Finding the pressure that gives GeSn2N4 (I-42d) the desired minimum direct gap

At which pressure does the minimum direct gap of GeSn2N4 (I-42d) come to 1.80 eV, within 0.06 eV? The question was answered with r2SCAN+rVV10 calculations carried out in the unnamed plane-wave code. Runs are available at 0, 4, 8 and 16 GPa and at no other settings, which means the setting in question can only be one of these.

Starting at 0 GPa, the calculation gives 1.07 eV.

The first run sat at one end of the available settings, and its value came out too low. That left settings on one side only, so the search moved to 4 GPa, which gave 1.56 eV.

The change went the right way but fell short, and a run further along, at 8 GPa, yields 1.82 eV.

That is close enough to 1.80 eV to fall within the tolerance, and no further runs were needed.